Screening crystals of three elements by refractive index at 589 nm

Using PBEsol in GPAW 26.7.0, I calculate the refractive index at 589 nm of 9 crystals of three elements one at a time until one gives 1.86 within 0.05. From earlier calculations, I already have the minimum direct gap for every candidate:

```
candidate                  minimum direct gap (eV)
MgPbP2 (I-42d)                                 0.4
TiSnCl6 (Fm-3m)                                1.5
Zr3HfO8 (I-42m)                                4.1
AlAgSe2 (I-42d)                                1.1
GeCO4 (I-4)                                    5.0
Mg3BN3 (P4/mmm)                                0.4
SrSiO3 (cubic perovskite)                      3.6
Cu2SiSe3 (Cc)                                  0.3
Mg5ZnO6 (P-6m2)                                2.8
```

I chose candidates with this in mind: among crystals of three elements, earlier results show that the refractive index at 589 nm is mostly lower where the minimum direct gap is larger.

1. I start with Zr3HfO8, whose refractive index at 589 nm comes out at 2.38.
2. The result is too high. I move to a larger minimum direct gap and try GeCO4 (5.0 eV), which gives 1.85.

With this result, the search is complete. This is the crystal I was after.